**Finding the share of Al replaced by In that gives AlP (NiAs type) the wanted lattice parameter a**

Question: which share of Al replaced by In brings the lattice parameter a of AlP (NiAs type) to 3.591 Å, within 0.010 Å? We use r2SCAN calculations in VASP to find out. Only the settings 0, 12.5, 62.5, 75 and 100 % can be used for the runs.

We start at 75 %. The result is 3.784 Å. The value is too high. We do not yet know the direction. A second run at 62.5 % gives 3.761 Å. The last step went the right way, but not far enough. We go further, to 0 %. This gives 3.589 Å. This lies within the tolerance. The search took three runs. An interpolation between the runs puts exactly 3.591 Å at about 0.7 %.